# Selecting from crystals that contain tungsten by formation energy

This section searches 11 crystals that contain tungsten for one with a formation energy of −0.3721 eV/atom, within 0.0300 eV/atom, calculating one candidate at a time with PET-OMat-S in UPET 0.3.1.

For each candidate, earlier calculations provide the mean nearest-neighbour distance:

| candidate | mean nearest-neighbour distance (Å) |
|---|---|
| NbWSi4 (Cmmm) | 2.66 |
| AuW3 (Fm-3m) | 2.78 |
| TaW2Ge6 (C222) | 2.65 |
| TiNi3Ir3W (Pmm2) | 2.62 |
| CoW15 (Pm-3m) | 2.74 |
| Ti2Al12WMo (P4/mmm) | 2.70 |
| Pd2PtWSi4 (Pm) | 2.49 |
| NaCrWS4 (P2/m) | 2.46 |
| RuW (R-3m) | 2.77 |
| Ru6WMo (P-6m2) | 2.69 |
| Cu3W4 (Fmm2) | 2.61 |

Among crystals that contain tungsten, a larger mean nearest-neighbour distance has mostly gone with a higher formation energy in earlier results, and the search uses this as a guide. The search begins with RuW, which gives 0.1594 eV/atom. The next candidate, TiNi3Ir3W, has a smaller mean nearest-neighbour distance (2.62 Å), as the last result was too high. It gives −0.3865 eV/atom. With this crystal found, the search is complete after two runs.